This section seeks, among 10 crystals of space group Fm-3m, a crystal whose volume per atom equals 25.1 Å³ to within 0.4 Å³, with each candidate calculated in turn using rev-vdW-DF2 as implemented in CP2K. Already known for each candidate is the mean atomic mass, which the following table lists.

```
candidate  mean atomic mass (u)
Li3Sb                      35.6
K2CuAsCl6                  42.9
Li3Bi                      57.4
Li3Y                       27.4
K2CuSbCl6                  47.6
Cs2PtCl6                   74.8
Li3As                      23.9
Y6GaInC2                   74.2
YAl3                       42.5
K2CuPCl6                   38.5
```

For crystals of space group Fm-3m, earlier results indicate that a higher mean atomic mass mostly comes with a larger volume per atom. This relation is used to direct the search. The search opens with K2CuPCl6, for which the volume per atom comes to 23.6 Å³. This falls short of the target, and the search therefore turns to a crystal with a higher mean atomic mass, namely K2CuAsCl6 (42.9 u). Its result is 24.8 Å³. K2CuAsCl6 meets the target with 24.8 Å³, and the search ends after two runs.